Target: a minimum direct gap of 0.92 eV for La4Cu2AgAuSe8 (P2), within 0.01 eV. Calculations with PBEsol in Quantum ESPRESSO search over strain along [010] under uniaxial stress. Only the settings -3, -1.5, 0, +1.5 and +3 % are available for runs.

The first run, at +3 %, gives 1.03 eV. The first run used the extreme setting and gave a value that is too high, so only settings on one side remain. The next is 0 %, which gives 0.95 eV. On a straight line through the last two points, the target lies at about -1.1 %. A run at the nearest setting, -1.5 %, gives 0.92 eV. This is within tolerance of the target, 0.92 eV, and the search ends after three runs.

Run log, in the order the calculations were made:

| strain (%) | minimum direct gap (eV) |
|---|---|
| 3 | 1.03 |
| 0 | 0.95 |
| -1.5 | 0.92 |